Using PBE+D3(BJ) in VASP, I searched for the biaxial strain in the (100) plane at which ZrPtS4 (P2/m) has a maximum zone-centre phonon frequency without LO shift of 347.43 cm⁻¹, within 0.60 cm⁻¹. As for the grid, it covers -1.6, -0.8, 0, +0.8 and +1.6 % and nothing in between, since no other settings could be run.

At 0 %, the first calculation comes out at 341.50 cm⁻¹. The result falls short, but one point can't tell which way to move. At -1.6 %, the second run gives 347.59 cm⁻¹. With that, the target is met within tolerance and no further runs are needed. Exactly 347.43 cm⁻¹ would fall at about -1.558 %, interpolated between the runs.